Screening crystals that contain sodium for a target minimum direct gap

We search 11 crystals that contain sodium for a minimum direct gap of 2.37 eV, within 0.10 eV, with one optB88-vdW calculation in VASP per candidate. The structures had been relaxed with PBE before these calculations.

The known mean atomic mass of the candidates is as follows:

| candidate | mean atomic mass (u) |
|---|---|
| Na2WO4 (Cmcm) | 42.0 |
| Na2MoO4 (Cmcm) | 29.4 |
| NaAuBr3 (C2/m) | 91.9 |
| Na2NiO2 (Immm) | 27.3 |
| NaAu3S2 (C2/m) | 113.0 |
| NaAlH4 (I-4m2) | 9.0 |
| Na2SO4 (Cmcm) | 20.3 |
| NaNbO2 (P6_3/mmc) | 37.0 |
| NaZr2BiO6 (P4/mmm) | 51.0 |
| Na12CuAgAu2O8 (Amm2) | 40.4 |
| Na2TaNbO6 (P4/mmm) | 41.6 |

For crystals that contain sodium, earlier results indicate that the minimum direct gap is mostly smaller where the mean atomic mass is higher. This guides the choice.

We start with NaAu3S2, whose minimum direct gap comes out as 1.08 eV. This is too low, so a crystal with a lower mean atomic mass follows: NaAuBr3 (91.9 u), which gives 0.37 eV. NaAuBr3 moved away from the target despite the rule of thumb, showing that the mean atomic mass does not decide alone. The search continues. A lower mean atomic mass should raise the result, so NaZr2BiO6 (51.0 u) is calculated next, giving 2.38 eV. This crystal matches the target of 2.37 eV within tolerance and is the one sought, found after three runs.